Calculations with HISS in the unnamed plane-wave code are used to find out at which biaxial strain in the (001) plane the in-plane stress of CdO (rock salt) equals 2.959 GPa, to within 0.300 GPa. Runs are available only at the following settings: -1.6, -0.8, +0.8 and +1.6 %.

The starting point is -0.8 %, and the result there is -1.846 GPa.

The next setting follows from the fact that more stretching needs more tensile stress. Since the value so far is too low, the run is made at +1.6 %, and the result is 3.035 GPa. With this result inside the tolerance, the workflow stops, having used two runs in total.